The mean nearest-neighbour distance of Co3NiSi8 (R-3m) is to be brought to 2.2324 Å, with a tolerance of 0.0030 Å, by varying the pressure. All values are obtained from PBE calculations in CP2K. Calculations can be carried out at the following settings only: 0, 5, 10 and 20 GPa.

The search is begun at 5 GPa, where 2.2826 Å is found. The next setting is fixed by the observation that pressure usually brings the atoms closer together. As the present value is too high, the run is made at 20 GPa. It gives 2.2340 Å. The target of 2.2324 Å is thus met within the tolerance, and the search is complete after two runs.